The question was at which strain along [0001] under uniaxial stress the mean nearest-neighbour distance of Al3Ni2 (P-3m1) reaches 2.4550 Å, to within 0.0010 Å. I've tried to answer it with PW91 calculations in VASP. The calculations can only be run at 0, +1, +2 and +3 %.

At +3 %, the starting point, the result was 2.4732 Å.

Because stretching a crystal usually moves its atoms apart, a value that is too high tells you which side of the range to search. I therefore went to +2 % and got 2.4641 Å.

Fitting a straight line to the last two runs points to about +1.0 %. The run at +1 %, as close to that as the settings allow, gave 2.4550 Å.

That falls within the tolerance, so no further runs were needed.